The aim is to find the strain along [1-100] under uniaxial stress that brings the density of Nb3VSiC3 (P3m1) to 6.99 g/cm³ within 0.01 g/cm³. We calculate this with PET-OMAD-S in UPET. We compute this quantity only at -3, -2, -1 and 0 %.

Starting at 0 %, we obtain a value of 6.96 g/cm³. Because stretching a crystal usually lowers its density and the present value is too low, we choose −1 % as the next setting. It gives 6.99 g/cm³. With this value inside the tolerance around the target of 6.99 g/cm³, the search concludes.